# Finding the share of Pb replaced by Cd that gives PbSe (rock salt) a target maximum zone-centre vibration frequency

For PbSe (rock salt), the share of Pb replaced by Cd is varied until the maximum zone-centre vibration frequency reaches 128.61 cm⁻¹ within 5.00 cm⁻¹. All runs use HSE06 in the unnamed code. The workflow accepts 0, 25, 50, 75 and 100 % as settings and no others.

At 75 %, the first run yields 138.85 cm⁻¹.

Too high, but a single run cannot show which way to move. The second run, at 50 %, yields 114.88 cm⁻¹. Between 50 % and 75 % the result passes the target of 128.61 cm⁻¹, but both values stay outside the tolerance and no further setting is available. The best result is 138.85 cm⁻¹, at 75 %. A straight line through the two results reaches the target at about 64 %.